## Screening of crystals of space group R3m for a target value of band gap

For 12 crystals of space group R3m, the task is to find one whose band gap equals 0.5 eV within 0.1 eV, by calculating the band gap of single candidates in VASP with HSE06. The crystal structures used here had previously been relaxed with PBE. Known values of the mean atomic mass for all candidates are given in the following table.

```
candidate    mean atomic mass (u)
In2SbAs                       107
AlGaIn2As3P                    73
ScZnGaO4                       35
Mg2ZnCdO4                      36
CsScPBr                        72
MgCr4Se8                       66
In5As3P2                       86
Zn2SeS                         60
SiGe3                          61
NaBiTeSe                      110
SrMgTeSe                       80
GaInSbAs                       95
```

In earlier results for crystals of space group R3m, the mean atomic mass and the band gap mostly move in opposite directions: a higher mean atomic mass goes with a smaller band gap. This trend is used in selecting the next candidate.

A first calculation for In2SbAs gave a band gap of 0.0 eV. To bring the value up, the next pick had a lower mean atomic mass. It was GaInSbAs, whose mean atomic mass was 95 u, and the result was 0.3 eV. Joining the last two results by a straight line, the target corresponds to a mean atomic mass of approximately 87 u. The calculation for In5As3P2, the nearest remaining candidate at 86 u, gave 0.5 eV. The result lies within the tolerance, and the crystal is taken as the one that was looked for.